## A worked example: biaxial strain in the (0001) plane and the in-plane stress of MgZn2CdS4 (P3m1)

The task is to find the biaxial strain in the (0001) plane at which MgZn2CdS4 (P3m1) has an in-plane stress of 1.033 GPa. A result within 0.200 GPa counts. We use r2SCAN in the unnamed plane-wave code. The available settings are -2, -1, +1 and +2 %. No values in between can be computed here.

We start at -1 %. The result is -1.229 GPa. Physics tells us that more stretching needs more tensile stress. The value is too low, so we step to +2 %. The result is 2.258 GPa. Draw a straight line through the last two runs. It reaches the target at about +0.9 %. The nearest available setting is +1 %. It gives 1.165 GPa. This is close enough to the target of 1.033 GPa. We stop here.